The goal here is to find, among 14 crystals of space group C2/m, one with a maximum atomic spin moment of 1.939 μB, within 0.100 μB. Candidates were calculated one after another with r2SCAN in VASP. The density of states near the Fermi level of each candidate is known from earlier calculations and listed below.

\begin{tabular}{lr}
\hline
candidate & DOS within 0.2 eV of the Fermi level (states/eV per atom) \\
\hline
MnCo2Se4 & 0.199 \\
Sc2FeRuO6 & 0.255 \\
FeRuBi2O6 & 0.305 \\
CrCo2Se4 & 0.233 \\
In2Co3Bi2 & 0.444 \\
Al2FeRuO6 & 0.352 \\
Ni4Pd & 1.293 \\
CoNiRu & 1.149 \\
Ti3Se4 & 0.568 \\
Zr2HfCrN4 & 0.328 \\
FeCo2Se4 & 0.496 \\
Sr2HfRuO6 & 0.271 \\
FeGe & 0.481 \\
Zr2HfVN4 & 0.204 \\
\hline
\end{tabular}

Within crystals of space group C2/m, the density of states near the Fermi level and the maximum atomic spin moment have mostly moved in opposite directions in earlier results: a higher density of states near the Fermi level, a smaller maximum atomic spin moment. That helps decide where to look.

The search begins with MnCo2Se4, which gives 4.129 μB.

That is too high, so a crystal with a higher density of states near the Fermi level comes next: CoNiRu, with a density of states near the Fermi level of 1.149 states/eV per atom. It gives 1.936 μB.

That matches the target of 1.939 μB, and the search ends with this crystal.